The aim is to find, among 11 crystals that contain tin, one with an elastic constant C33 of 50 GPa, within a tolerance of 7 GPa. The calculations use PET-MAD-S 1.6 in UPET 0.3.1 and are done one candidate at a time.

For each candidate, the mean nearest-neighbour distance from earlier calculations is as follows.

| candidate | mean nearest-neighbour distance (Å) |
|---|---|
| AuPdSnSb (P3m1) | 2.76 |
| Cd2SnTe3 (I4/mmm) | 3.04 |
| Mg2SnPb2S5 (R3m) | 2.77 |
| GeSnS2 (R-3m) | 2.78 |
| BeAg2SnSe4 (I-42m) | 2.40 |
| CdSnBi2 (I-42d) | 2.91 |
| TaSi8SnC10 (R3m) | 1.90 |
| Cu2WSnO6 (R-3) | 1.96 |
| Si6Ge7Sn (R3m) | 2.41 |
| Li2MgSn (P6_3/mmc) | 2.81 |
| Na2SrSnS4 (I-42m) | 2.57 |

The choice is guided by what earlier results show for crystals that contain tin: where the mean nearest-neighbour distance is larger, the elastic constant C33 is mostly lower.

For the first candidate, Mg2SnPb2S5, the elastic constant C33 comes out as 110 GPa. The value is too high, which points to a larger mean nearest-neighbour distance. The next choice, CdSnBi2 at 2.91 Å, yields 50 GPa. This crystal is the one the search was for. It took two runs to find it.